For 9 crystals that contain germanium, the Debye temperature is computed one by one with PET-MAD-S 1.6 using UPET 0.3.1, until a value of 377 K within 20 K is found.

The table below lists the candidates together with their mean nearest-neighbour distance, as obtained in earlier calculations.

| candidate | structure | mean nearest-neighbour distance (Å) |
|---|---|---|
| Pd2GeSn | Pmn2_1 | 2.582 |
| SiGe6Sn4C | Cm | 2.314 |
| W3GeO8 | Pmmm | 1.933 |
| Ge7Pb3 | Cm | 2.565 |
| Li4La4SiGe5 | Cm | 2.741 |
| HfCd2GeO6 | R3 | 1.990 |
| ZnAg2GeTe2Se2 | P1 | 2.529 |
| CsRbGe2Cl6 | Pm | 2.552 |
| Si2Ge3SnN8 | P1 | 1.788 |

For crystals that contain germanium, a lower Debye temperature has mostly been found together with a larger mean nearest-neighbour distance in earlier results, and candidates are chosen on this basis.

1. For W3GeO8, the first candidate, a Debye temperature of 575 K is calculated.
2. The value exceeds the target. Next, SiGe6Sn4C is chosen for its larger mean nearest-neighbour distance (2.314 Å), and 299 K is obtained.
3. Since the result is too low, a smaller mean nearest-neighbour distance is required. The candidate HfCd2GeO6 (1.990 Å) gives 386 K.

The crystal looked for is thus identified, its result matching the target of 377 K.